To find the share of Mg replaced by Li at which the volume per atom of MgAg (CsCl type) is 16.93 Å³, within 0.10 Å³, I ran a series of calculations with PET-OMat-S in UPET. The settings open to us are 0, 25, 50, 75 and 100 %, and no other values can be run.

To begin with I tried 50 %, which gave 17.49 Å³. Since the result was too high and one point alone gives no direction, I added a run at 75 %, which came out at 16.86 Å³.

Since this lies within the tolerance, the search was complete after two runs. Exactly 16.93 Å³ would lie at about 72.2 %, going by an interpolation between the runs.